To find which of 12 crystals of space group R-3 reached a mean nearest-neighbour distance of 1.9309 Å, within 0.0300 Å, candidates were calculated singly with r2SCAN in VASP 6.6.1. Before the search, the mean atomic mass was on hand for all candidates:

\begin{tabular}{lr}
\hline
candidate & mean atomic mass (u) \\
\hline
Mg6TeSO12 & 25 \\
AgSbO3 & 56 \\
AlInO3 & 38 \\
TiZnCl6 & 41 \\
PdPt3Se8 & 110 \\
Al6WO12 & 28 \\
NaSc2FeO6 & 26 \\
AlInS3 & 48 \\
AlInSe3 & 76 \\
NaAsF6 & 26 \\
In6WO12 & 56 \\
Sr3WO6 & 54 \\
\hline
\end{tabular}

Among crystals of space group R-3, a higher mean atomic mass had mostly gone together with a larger mean nearest-neighbour distance in earlier results. The search made use of this.

AlInS3 was calculated first. Its mean nearest-neighbour distance came to 2.4293 Å.

Since the value was above the target, Mg6TeSO12 was tried next, with a lower mean atomic mass of 25 u. The result was 1.8538 Å.

A linear estimate from the last two results pointed to a mean atomic mass of roughly 28 u. The closest candidate left was Al6WO12 (28 u), which gave 1.8678 Å.

The value was too low, pointing to a higher mean atomic mass. The next candidate, AlInO3 with 38 u, gave 1.9345 Å.

With that result, the search had found its crystal after four runs.